Finding a crystal with a given maximum zone-centre phonon frequency without LO shift among crystals that contain tin

It was to be found which of 12 crystals that contain tin reaches a maximum zone-centre phonon frequency without LO shift of 592 cm⁻¹, within 10 cm⁻¹. For this, the candidates were calculated one at a time with r2SCAN+rVV10, using the unnamed code. The following table lists the mean atomic mass of each candidate, as already known:

| candidate | structure | mean atomic mass (u) |
|---|---|---|
| CaSnO2 | P4mm | 48 |
| SnSe | Pnma | 99 |
| SnAsBr | P3m1 | 91 |
| Ti2ZnSn | Pmmm | 70 |
| CuSnO2 | P4mm | 54 |
| ZnSnO2 | P4/nmm | 54 |
| Li2SnN2 | P-3m1 | 32 |
| SrSnO2 | P4mm | 60 |
| TiSnS4 | P2/m | 49 |
| PtSnS4 | P-3m1 | 74 |
| MoSnTe4 | P-6m2 | 121 |
| SiSnS4 | P-4m2 | 46 |

For crystals that contain tin, a higher mean atomic mass has been found in earlier results to go mostly with a lower maximum zone-centre phonon frequency without LO shift. The choice was guided by this.

A value of 360 cm⁻¹ was obtained for TiSnS4, the first candidate. To bring the result up, Li2SnN2 was taken next, as its mean atomic mass of 32 u is lower. It gave 596 cm⁻¹. This crystal is therefore the one that was looked for, and the search was ended there.